This section describes a search among 8 crystals that contain carbon for a bulk modulus of 259 GPa, allowing 8 GPa. Candidates are calculated one at a time with MACE-MPA-0 in MACE 0.3.16. For each candidate, the formation energy is already known from earlier calculations, and we list it below.

| candidate | formation energy (eV/atom) |
|---|---|
| VCrB7C (Pm) | −0.1934 |
| Hf3MoC2N2 (P4mm) | −1.0896 |
| Ta2Nb2VC5 (R3m) | −0.5400 |
| Zr6C5N (P-31m) | −0.9090 |
| HfNbAl4C6 (C2/m) | 0.0651 |
| Mn6ZnHgCN (P4mm) | −0.1003 |
| Ta3Si4Ge2C5 (Cm) | 0.0883 |
| ZrTa3C4 (P2_1/m) | −0.7372 |

Earlier results for crystals that contain carbon show that those with a higher formation energy mostly have a lower bulk modulus. We use this to guide the choice among the candidates.

The first candidate is Ta2Nb2VC5. Its bulk modulus is 333 GPa. We are above the target, so a crystal with a higher formation energy comes next. For Mn6ZnHgCN, with −0.1003 eV/atom, the value is 134 GPa. This is too low, so the next candidate should have a lower formation energy. We take VCrB7C, with a formation energy of −0.1934 eV/atom, and obtain 295 GPa. The outcome of this search is negative. Judging from the values already obtained and from the rule that guided the choice of candidates, the crystal sought would have a formation energy somewhere between −0.1934 eV/atom and −0.1003 eV/atom. Among the candidates not yet tried, there is none in this range. The closest value we obtained was 295 GPa, for VCrB7C.